This section traces a search for the biaxial strain in the (10-10) plane at which the volume per atom of Ba2Cu2AsP (P-6m2) equals 22.35 Å³, within 0.10 Å³, based on PBEsol calculations performed in VASP. It should be kept in mind that the calculations were restricted to -3, -1.5, 0, +1.5 and +3 %.

A first calculation at 0 % gives a value of 23.35 Å³.

The current value is too high, and the physics offers a clear guide here: stretching a crystal usually gives it more volume. Following this, the search turns to -1.5 %, where the value is 22.87 Å³.

Fitting a straight line to the last two results gives an estimate of about -3.1 %. The nearest available choice is -3 %, where the calculation returns 22.41 Å³.

That result is close enough to the target, so no further runs are needed. In total the search took three runs.